## Setting the transverse speed of sound of TiNiGe (half-Heusler) through the share of Ti replaced by Zr

Runs with PBEsol in the unnamed code are to find the share of Ti replaced by Zr at which the transverse speed of sound of TiNiGe (half-Heusler) is 3.58 km/s, within 0.01 km/s. The settings are limited to 0, 25, 50, 75 and 100 %.

Start at 75 %, giving 3.44 km/s. Too low, and the direction is not yet known, so a second run at 50 %: 3.50 km/s. By a linear estimate the target lies at about 17 %. Next run at 25 %, the nearest setting: 3.58 km/s. This is within tolerance, and the search ends after three runs.